At which biaxial strain in the (001) plane does the mean nearest-neighbour distance of Al2InN3 (Cmc2_1) reach 1.971 Å, to within 0.002 Å? Calculations with PET-OMat-S in UPET can answer that. The calculations can only be run at a fixed set of settings: -2, -1, 0, +1 and +2 %.

At 0 %, the starting point, the result is 1.950 Å. It is well established that stretching a crystal usually moves its atoms apart. Given that the current value is too low, +1 % is the natural next choice, and it yields 1.962 Å. A linear estimate puts the target at about +1.8 %. With +2 % as the closest available setting, the calculation returns 1.970 Å. With that, the target of 1.971 Å is met within the tolerance after three runs.